Finding the pressure that gives Pd2PbO3 (Cmmm) a wanted mean nearest-neighbour distance

At which pressure does the mean nearest-neighbour distance of Pd2PbO3 (Cmmm) reach 2.1347 Å, within 0.0030 Å? We answer this with PET-MAD-S 1.6 calculations in UPET 0.3.1. The choice is limited to 0, 4, 8 and 12 GPa, the only settings at which runs can be made.

The search begins at 0 GPa, which gives 2.1425 Å. So far the result is too high. We know that pressure usually brings the atoms closer together, so we move to 8 GPa and get 2.1181 Å. Draw a straight line through the last two results: it hits the target near 2.6 GPa. The nearest setting we can use is 4 GPa, and it gives 2.1291 Å. The target of 2.1347 Å lies between the results for 0 GPa and 4 GPa, yet both miss the tolerance. We therefore report 4 GPa, the closer one, with 2.1291 Å. Drawing a line between the two results, we would reach the target near 2.3 GPa.

Here are all the runs from this text, in the order they were carried out.

| pressure (GPa) | mean nearest-neighbour distance (Å) |
|---|---|
| 0 | 2.1425 |
| 8 | 2.1181 |
| 4 | 2.1291 |